We look for the strain along [110] under uniaxial stress that gives TaCo6W (P4/mmm) a density of 12.15 g/cm³, within 0.01 g/cm³, using EAM calculations in LAMMPS. Runs can only be set up at the following settings: -3.6, -2.4, -1.2 and 0 %.

The search begins at 0 %, which gives 12.13 g/cm³. So far the result is too low, and it is known that stretching a crystal usually lowers its density. The search therefore continues with −1.2 % and obtains 12.16 g/cm³. With 12.16 g/cm³ at −1.2 %, the search is finished after two runs.